**Finding a crystal with a given minimum direct gap among crystals that contain gallium**

Below, 14 crystals that contain gallium are examined one at a time until one has a minimum direct gap within 0.20 eV of 1.57 eV. Each minimum direct gap is calculated with LAK in VASP. All crystal structures were first relaxed with LDA, and the calculations were then done on those structures.

The table below gives the mean atomic mass of every candidate, which is known beforehand.

| candidate | structure | mean atomic mass (u) |
|---|---|---|
| Lu2AlGaO6 | C2/m | 54.26 |
| GaIn3As4 | P-43m | 89.23 |
| GaAl3As4 | R3m | 56.29 |
| GaAlSb2 | P3m1 | 85.06 |
| AlGa2InSb4 | Cm | 96.04 |
| Sc2AlGaO6 | Cm | 28.26 |
| GaIn2As3 | I-4m2 | 87.35 |
| GaInS3 | Cm | 56.14 |
| Ga7InSb8 | P3m1 | 98.56 |
| AlGaIn2O6 | Cm | 42.23 |
| GaB2PN2 | P3m1 | 25.06 |
| GaAlN2 | P3m1 | 31.18 |
| Y3GaN4 | R-3m | 49.06 |
| YSc6GaN8 | Pm | 33.78 |

We rely on a trend seen in earlier results for crystals that contain gallium. Those with a higher mean atomic mass mostly have a smaller minimum direct gap.

The search begins with GaAlN2, and the result is 3.98 eV. Since the result exceeds the target, the next choice is GaAlSb2, whose mean atomic mass of 85.06 u is higher. It yields 0.81 eV. Since the value falls short of the target, GaAl3As4 was taken next because of its lower mean atomic mass of 56.29 u. The result is 2.20 eV. No candidate was found. Going by the results collected and the rule used to choose candidates, a crystal that meets the target would have a mean atomic mass between 56.29 u and 85.06 u. None of the candidates still untried falls there. The best result, 2.20 eV, belongs to GaAl3As4.